### Finding among crystals of space group Pmm2 a crystal with a given longitudinal speed of sound

The target is a longitudinal speed of sound of 5.76 km/s, within 0.10 km/s, and the candidates are 12 crystals of space group Pmm2. Calculations with MACE-MPA-0 in MACE 0.3.16 are run for one candidate after another. Previous calculations have determined the mean nearest-neighbour distance of each candidate. These values are collected in the table below.

\begin{tabular}{lr}
\hline
candidate & mean nearest-neighbour distance (Å) \\
\hline
Nb3Co3Ru5Mo & 2.66 \\
AgPt2IrMo4 & 2.73 \\
AlGa3Bi3P & 2.64 \\
KScZr2O6 & 2.11 \\
Co6NiRh & 2.47 \\
MnCoNiPd & 2.52 \\
Mn2FeCu4Pt & 2.61 \\
FeCo2Ni & 2.49 \\
Cu12Sn3Sb & 2.63 \\
CdHgSeS & 2.62 \\
BaSrHfTiO6 & 2.13 \\
FeNiPdPt & 2.65 \\
\hline
\end{tabular}

In earlier results for crystals of space group Pmm2, the longitudinal speed of sound mostly falls as the mean nearest-neighbour distance rises, so that a larger mean nearest-neighbour distance goes with a lower longitudinal speed of sound. The candidates are chosen accordingly.

The first calculation is for AlGa3Bi3P. Its longitudinal speed of sound comes out as 3.32 km/s. The last result falls short of the target, so KScZr2O6 is calculated next, with a smaller mean nearest-neighbour distance of 2.11 Å. It gives 5.71 km/s. The search is complete after two runs, because this crystal matches the target within the tolerance.